### Selecting a crystal by maximum zone-centre phonon frequency without LO shift from among crystals of space group P-4m2

Target: a maximum zone-centre phonon frequency without LO shift of 271 cm⁻¹, within 6 cm⁻¹, among 12 crystals of space group P-4m2. Candidates are calculated sequentially with SevenNet-l3i5 in SevenNet.

For all candidates, the mean atomic mass is available in advance:

| candidate | mean atomic mass (u) |
|---|---|
| SiGeSn2 | 84.5 |
| Gd2MnFeSi2 | 80.2 |
| InCuSe2 | 84.1 |
| MnCo4Ni3 | 58.3 |
| Sc2MnFeSi2 | 42.8 |
| MnFeCo3Ni3 | 58.0 |
| Cu2BrN | 55.3 |
| Li2VSe2 | 44.6 |
| NiPt2IrGe2 | 131.1 |
| Ga4AsP3 | 55.8 |
| AlGaIn2Sb4 | 101.7 |
| Bi2TeCl2O | 105.4 |

The choice of candidate is guided by earlier results for crystals of space group P-4m2: in these, the mean atomic mass and maximum zone-centre phonon frequency without LO shift mostly move in opposite directions, so a higher mean atomic mass points to a lower maximum zone-centre phonon frequency without LO shift.

The calculation for Bi2TeCl2O, the first candidate, yields a maximum zone-centre phonon frequency without LO shift of 213 cm⁻¹. The last result is short of the target, so the search moves to SiGeSn2, which has a lower mean atomic mass (84.5 u). It returns 315 cm⁻¹. The last two results, joined by a straight line, indicate a mean atomic mass of around 93.5 u. The closest candidate still available is AlGaIn2Sb4 (101.7 u). Its result is 270 cm⁻¹. The result for AlGaIn2Sb4, 270 cm⁻¹, lies close enough to 271 cm⁻¹, and the search ends after three runs.